### Finding the pressure that gives ZrTiTa2Si4 (Pmmm) a target volume per atom

I look for the pressure that gives ZrTiTa2Si4 (Pmmm) a volume per atom of 15.59 Å³, within 0.03 Å³. Method: PBEsol, run in SIESTA. Runs are possible at 0, 1.5, 3, 4.5 and 6 GPa only.

First run, at 0 GPa: 15.68 Å³. Current result: too high. Because pressure lowers the volume per atom, the next setting is 3 GPa. It gives 15.38 Å³. A straight line through the last two runs reaches the target at about 0.9 GPa. The nearest setting available is 1.5 GPa, which gives 15.53 Å³. Neither 0 GPa nor 1.5 GPa is within the tolerance, although the target falls between their results. Closest: 1.5 GPa, giving 15.53 Å³. Linear interpolation puts 15.59 Å³ at about 0.9 GPa.